## Progress on finding a wanted mean nearest-neighbour distance among crystals of three elements

Our aim is a crystal with a mean nearest-neighbour distance of 2.413 Å, within 0.020 Å, among 12 crystals of three elements. We calculate candidates one after the other with MACE-MPA-0 in MACE 0.3.16. The table below lists the mean atomic mass of each candidate, which is already known.

```
candidate         structure  mean atomic mass (u)
MgSb2O6            P4_2/mnm                 40.42
WMo5N6                 C2/m                 62.30
WSiO5                  Amm2                 41.70
Fe3P2O10               C2/m                 25.96
HfTa2N3                 P-6                 97.07
Zr2CN                  P3m1                 52.12
GePb4C3               P-43m                117.18
AlGaO3               I4/mcm                 28.94
MnCrS2                 Imm2                 42.76
ScPbO3     cubic perovskite                 60.03
YNbO4                Pmc2_1                 40.97
CoRhAs                P-62m                 78.92
```

Among crystals of three elements, a higher mean atomic mass mostly goes with a larger mean nearest-neighbour distance, according to earlier results. The search uses this to pick candidates.

1. Our first calculation, for YNbO4, yields a mean nearest-neighbour distance of 2.070 Å.
2. We are below the target and move to a higher mean atomic mass: CoRhAs, at 78.92 u, yields 2.424 Å.

The result identifies this crystal as the one sought, which completes the search.